# LaAlSi (I4_1md): choosing the biaxial strain in the (001) plane to obtain a given volume per atom

The question is at which biaxial strain in the (001) plane the volume per atom of LaAlSi (I4_1md) reaches 21.44 Å³, to within 0.07 Å³. Calculations with VASP 6.6.1 at the LDA level are used to answer it. Calculations are, however, available only at -2.4, -1.2, 0, +1.2 and +2.4 %, so the answer must be drawn from these settings alone.

The calculation at 0 % returns 21.83 Å³.

It is known that stretching a crystal usually gives it more volume. As the result obtained so far is too high, the search moves accordingly to -1.2 %, where the value is 21.46 Å³.

The result lies within the tolerance, so no further runs are needed.